Calculations with PBEsol in GPAW are used to determine the pressure at which Ba2HfTiO6 (P4mm) reaches a lattice parameter c of 4.051 Å, allowing a deviation of 0.008 Å. Calculations are available only at 0, 5, 10 and 20 GPa, so the answer can be given only in terms of these settings.

The first setting tried is 20 GPa, which gives 3.987 Å.
The present value is too low. Given that pressure usually shortens the lattice parameters, the appropriate step is towards 10 GPa, and the run at that setting returned 4.057 Å.
No further calculation is required, as this result already lies within the tolerance.
Between the runs already made, the value of exactly 4.051 Å would be reached at roughly 10.86 GPa, according to an interpolation.